A target minimum direct gap among crystals that contain germanium

Our search covers 9 crystals that contain germanium. The target is a minimum direct gap of 0.624 eV with a tolerance of 0.100 eV. Each step is one calculation with TASK in GPAW. Before these calculations, each structure had been relaxed with r2SCAN.

The mean atomic mass of every candidate is known beforehand and is shown below.

| candidate | mean atomic mass (u) |
|---|---|
| GeN2 (Pa-3) | 33.5 |
| SiGeO4 (P2_1/c) | 27.5 |
| Ge2Sb2Te4Se (Cm) | 108.7 |
| GeBi2Te2Se2 (Imm2) | 129.1 |
| Si2GeSn (Pmm2) | 61.9 |
| SiGe2 (P3m1) | 57.8 |
| Sc2GeTe2Se2 (I-4m2) | 82.2 |
| TiGeO4 (Cmmm) | 30.7 |
| Ti2SiGeO8 (I-4m2) | 27.0 |

Earlier results for crystals that contain germanium show that those with a higher mean atomic mass mostly have a smaller minimum direct gap. We use this to guide the choice.

The search opens with Si2GeSn, whose minimum direct gap turns out to be 0.786 eV. Too high. To bring the value down, we move to a higher mean atomic mass. The next candidate is Sc2GeTe2Se2 with 82.2 u, and it gives 1.280 eV. For Sc2GeTe2Se2 the value went the wrong way, although the rule of thumb said otherwise. The mean atomic mass alone does not decide the outcome, and we continue. We are above the target, so the next crystal should have a higher mean atomic mass. Ge2Sb2Te4Se fits, with 108.7 u, and gives 0.571 eV. We are now within the tolerance, so this is the crystal the search was meant to find.